Selection of crystals of four elements by band gap

The aim is to identify, among 12 crystals of four elements, a crystal with a band gap within 0.1 eV of 2.0 eV. The band gap is obtained with HSEsol in VASP for a single candidate at a time. Before these calculations, the structures were relaxed with a different method, PBE. The candidates, together with their known mean atomic mass, are as follows:

| candidate | structure | mean atomic mass (u) |
|---|---|---|
| ZnPb2Te2S | P3m1 | 127.8 |
| MnZnCd2S4 | Cm | 59.2 |
| Cs2SnI3Br3 | Fmm2 | 111.7 |
| TiGe2SnO6 | Amm2 | 40.8 |
| HfTi2GeO8 | Cm | 39.6 |
| Sr2TiSnO6 | Amm2 | 43.8 |
| HfCdSbN | P3m1 | 106.7 |
| Al5Ga3B2As10 | R3m | 55.7 |
| Ge2SnTeSe2 | P3m1 | 91.6 |
| SrHfSb2S2 | P4mm | 95.6 |
| SrCuBiS3 | Cmcm | 76.1 |
| LiNiIO6 | P312 | 32.1 |

For crystals of four elements, previous results indicate that the band gap is mostly smaller where the mean atomic mass is higher. The choice of the next candidate is based on this trend.

The first candidate is HfCdSbN, for which the band gap comes out as 0.6 eV. The value lies below the target. The search therefore turns to MnZnCd2S4, whose mean atomic mass of 59.2 u is lower, and obtains 2.0 eV. Its value lies within the tolerance, and this crystal is accordingly the one that was sought. The search required two runs.